The task is to find which of 12 crystals that contain lithium has a band gap of 3.4 eV, to within 0.2 eV. Calculations with PBEsol in VASP 6.6.1 give the band gap of one candidate at a time. Earlier calculations supply the mean nearest-neighbour distance for all candidates, and the table below lists them.

| candidate | mean nearest-neighbour distance (Å) |
|---|---|
| LiSbTe2 (Pmma) | 2.983 |
| LiScZr2O6 (C2/m) | 2.006 |
| Li3TaO4 (Pmn2_1) | 1.896 |
| Li2ZnGe (F-43m) | 2.630 |
| Li5HfAs2N (P4/mmm) | 2.233 |
| LiHfGe (I4/mmm) | 2.682 |
| LiWO2 (R-3m) | 2.071 |
| LiAlO2 (P6_3/mmc) | 1.799 |
| Li4TaAlO6 (Amm2) | 1.871 |
| Li2O (antifluorite) | 1.986 |
| Li7VO6 (R3) | 1.886 |
| LiAlCd2Te4 (I-42m) | 2.687 |

Among crystals that contain lithium, a larger mean nearest-neighbour distance mostly goes with a smaller band gap, as earlier results show. The search uses this to pick candidates.

A calculation for Li2O, the first candidate, yields 4.9 eV. Since the value is too high, the search moves to Li5HfAs2N, whose mean nearest-neighbour distance is larger at 2.233 Å. Its result is 0.0 eV. A linear estimate calls for a mean nearest-neighbour distance of about 2.062 Å. The nearest candidate still untried is LiWO2, at 2.071 Å, and its result is 0.0 eV. That is too low, so the next candidate has a smaller mean nearest-neighbour distance: LiScZr2O6, at 2.006 Å. It gives 3.4 eV. This crystal fits the target of 3.4 eV, and the search concludes after four runs in total.